## Matching a target band gap within a set of crystals that contain tin

We want to find, among 9 crystals that contain tin, one with a band gap of 0.757 eV (within 0.100 eV). Each candidate is calculated in turn using PBE in the unnamed code. The volume per atom values below come from earlier calculations, one for each candidate.

| candidate | structure | volume per atom (Å³) |
|---|---|---|
| SnO2 | P4_2/nmc | 11.90 |
| Si2SnCO8 | Cmmm | 9.31 |
| SrHf2SnO6 | Amm2 | 14.53 |
| GeSnBi2Sb2Se8 | P2 | 29.12 |
| TiPtSn | half-Heusler | 20.16 |
| ZrSnO4 | I4_1/a | 11.78 |
| Ge3Sn | P2/m | 26.91 |
| TiV3SnC3 | P3m1 | 14.15 |
| Nb2SnC | P6_3/mmc | 16.06 |

For crystals that contain tin, earlier results show that those with a larger volume per atom mostly have a smaller band gap. That helps decide which candidate to try next.

1. I started with TiV3SnC3, whose band gap comes out as 0.000 eV.
2. Too low, so the next choice is Si2SnCO8, whose volume per atom is smaller at 9.31 Å³. The result is 1.945 eV.
3. From a straight line through the two most recent results, the target should sit at a volume per atom of about 12.27 Å³. The best match left is SnO2 at 11.90 Å³, giving 0.786 eV.

This crystal matches the target within tolerance, which ends the search.